I had 11 crystals that contain molybdenum and wanted one with a longitudinal speed of sound of 8.2 km/s, give or take 0.2 km/s. Using PET-OMAD-S in UPET, I calculated the longitudinal speed of sound for one candidate after another. Earlier calculations already give the volume per atom of each candidate, and I have collected them in the table below.

| candidate | structure | volume per atom (Å³) |
|---|---|---|
| TiMoCN | R3m | 9.792 |
| TaVMoC2 | R3m | 11.246 |
| ZrTiMo2Si4 | Pm | 14.723 |
| Mo6SbTe8 | R-3 | 24.190 |
| Mo3Ge | Pm-3n | 14.755 |
| WMoO6 | P6/mmm | 14.986 |
| Ti3MoN4 | P-6m2 | 9.484 |
| Nb3Mo | Fm-3m | 16.871 |
| CrMo3 | Fm-3m | 14.360 |
| TiMoN | I-4m2 | 11.671 |
| TiMoN2 | P-3m1 | 9.613 |

Earlier results offer a useful hint for crystals that contain molybdenum. Those with a larger volume per atom mostly have a lower longitudinal speed of sound, so I chose with that in mind.

I began with Mo6SbTe8 and got 3.2 km/s. That is too low, so next comes a crystal with a smaller volume per atom: TiMoN, with 11.671 Å³. It gives 6.9 km/s. The value is too low, so the next candidate has a smaller volume per atom: Ti3MoN4, at 9.484 Å³, giving 9.2 km/s. Drawing a straight line through the last two results, I expect the target near a volume per atom of 10.435 Å³. The closest candidate left is TiMoCN, at 9.792 Å³, which gives 8.3 km/s. So TiMoCN it is, with 8.3 km/s. That took four runs.